## Looking for the right effective electron mass among crystals of space group Pmm2

The search is for one of 11 crystals of space group Pmm2 with an effective electron mass of 0.346 mₑ, give or take 0.010 mₑ. Each candidate is calculated in turn with PBE in VASP 6.6.1.

The table below collects the band gap of each candidate, taken from earlier calculations.

| candidate | band gap (eV) |
|---|---|
| BaSrHf2O6 | 3.627 |
| Zn3CdTeSe2S | 0.756 |
| ScTaPb2O6 | 2.537 |
| LaTaPb2O6 | 1.964 |
| B4SbAs2P | 0.664 |
| Al5GaAs3P3 | 1.262 |
| MgZn3O4 | 1.165 |
| Al3InSb2P2 | 0.415 |
| AlGaInAsP2 | 1.045 |
| MgHgTeSe | 0.375 |
| CaCdAsBr | 1.071 |

Past results for crystals of space group Pmm2 point the way, since a larger band gap in these crystals has mostly come with a larger effective electron mass.

MgHgTeSe goes first, and its effective electron mass comes out at 0.059 mₑ. That is too low, so the next pick has a larger band gap: ScTaPb2O6, at 2.537 eV. It gives 0.346 mₑ. So this is the crystal we set out to find, and it took two runs to get there.